Here there are 11 crystals that contain hafnium, and the goal is the one whose formation energy comes to −1.3066 eV/atom, within 0.1000 eV/atom. Each candidate is calculated separately with LDA, using GPAW. Earlier calculations provide the mean nearest-neighbour distance for all of the candidates, collected in this table:

```json
[
  {"candidate": "HfSi", "structure": "Pnma", "mean nearest-neighbour distance (Å)": 2.552},
  {"candidate": "Hf3TiN4", "structure": "P4/mmm", "mean nearest-neighbour distance (Å)": 2.159},
  {"candidate": "HfWSiC", "structure": "R3m", "mean nearest-neighbour distance (Å)": 2.263},
  {"candidate": "Hf2GeN4", "structure": "R3m", "mean nearest-neighbour distance (Å)": 1.965},
  {"candidate": "HfO2", "structure": "fluorite", "mean nearest-neighbour distance (Å)": 2.163},
  {"candidate": "HfMoN2", "structure": "P-6m2", "mean nearest-neighbour distance (Å)": 2.172},
  {"candidate": "ZrHfAl", "structure": "Ima2", "mean nearest-neighbour distance (Å)": 2.771},
  {"candidate": "HfWO4", "structure": "P2_1/c", "mean nearest-neighbour distance (Å)": 1.985},
  {"candidate": "BaSrHfTiO6", "structure": "F-43m", "mean nearest-neighbour distance (Å)": 2.135},
  {"candidate": "K2HfWF12", "structure": "Cmmm", "mean nearest-neighbour distance (Å)": 1.975},
  {"candidate": "HfPtSi", "structure": "half-Heusler", "mean nearest-neighbour distance (Å)": 2.599}
]
```

Among earlier results for crystals that contain hafnium, those with a larger mean nearest-neighbour distance mostly have a higher formation energy, so that is what guides the choice here. First up is HfWSiC, which gives −0.3783 eV/atom. We're above the target, so we pick BaSrHfTiO6, whose mean nearest-neighbour distance of 2.135 Å is smaller. That gives −3.5948 eV/atom. A straight line through the last two results puts the target at a mean nearest-neighbour distance of about 2.226 Å. Among the candidates left, HfMoN2 comes nearest with 2.172 Å, and it gives −1.3167 eV/atom. That settles it: this crystal is the one we were looking for.